Using VASP 6.6.1 with rev-vdW-DF2, runs for HgAsI2N (Amm2) at different values of pressure are made until the density comes within 0.1 g/cm³ of 6.6 g/cm³. Of all possible settings, only 0, 1.5, 3 and 6 GPa can be used in a run.

Starting point 0 GPa yields 5.6 g/cm³.

Because pressure raises the density, a value that is too low means stepping toward 3 GPa. Result: 6.6 g/cm³.

This meets the tolerance. Search finished.